Finding the strain along [0001] under uniaxial stress that gives In7As2P5 (R3m) the transverse strain we want

We run tblite with GFN1-xTB on In7As2P5 (R3m) and change the strain along [0001] under uniaxial stress until the transverse strain lands on 0.34 %, within 0.07 %. We can only run calculations at -2.4, -1.2, +1.2 and +2.4 %, so those are the settings we have to work with.

At +1.2 %, our first calculation gives −0.35 %. Right now we are too low. Here the physics helps: a crystal that is stretched in one direction usually shrinks across it. That points us to −1.2 %, which gives 0.38 %.

We now hit 0.34 % within the tolerance, which finishes the search after two runs. If we interpolate between the runs, we hit exactly 0.34 % at about −1.07 %.